Out of 14 crystals that contain yttrium, I looked for one with an effective electron mass of 0.26 mₑ, within 0.02 mₑ. Each candidate was calculated in turn using LDA (VWN) in FLEUR. The crystal structures had already been relaxed with PBEsol before these calculations were done.

The minimum direct gap of each candidate is already known from earlier calculations and is listed in the table below.

```
candidate                minimum direct gap (eV)
YAlO3 (Imma)                                 4.3
YAlO3 (I4/mcm)                               3.6
YAlInN3 (P2_1)                               2.2
YScGaN3 (Imm2)                               1.5
YBO3 (cubic perovskite)                      3.8
La4Y2O9 (C2/m)                               3.9
KYTe2 (R-3m)                                 2.0
YGa2InO6 (P-3m1)                             2.2
CsYTe2 (R-3m)                                1.8
YScInN3 (Imm2)                               1.4
Y2GaN3 (I4/mmm)                              0.7
YGa2InO6 (R3)                                2.6
YScInN3 (I4mm)                               0.6
YInN2 (R-3m)                                 1.9
```

Earlier results for crystals that contain yttrium show that those with a larger minimum direct gap mostly have a larger effective electron mass, and this was used to guide the choice of candidates. For the first candidate, YBO3, the effective electron mass is 0.54 mₑ. Since the result is too high, I moved to YGa2InO6 (R3), whose minimum direct gap is smaller at 2.6 eV, and this gives 0.27 mₑ. This lies close enough to the target of 0.26 mₑ, so the search ended with this crystal after two runs.